### Search over biaxial strain in the (0001) plane for a target volume per atom of SrMg3 (P6_3/mmc)

For SrMg3 (P6_3/mmc), the biaxial strain in the (0001) plane was sought at which the volume per atom equalled 30.865 Å³ to within 0.050 Å³. The volume per atom was calculated with MACE-MPA-0 using MACE 0.3.16. Runs were possible only at the following settings: 0, +0.75, +1.5 and +2.25 %.

The search began at 0 %, where the result was 29.928 Å³. The current value was too low, and because stretching a crystal usually gives it more volume, the search turned to the side this implied. At +1.5 % the result was 30.566 Å³. A linear estimate from the last two runs placed the target near +2.20 %. The run was made at the closest available setting, +2.25 %, and gave 30.884 Å³. This met the target of 30.865 Å³ within the tolerance, and no further runs were made.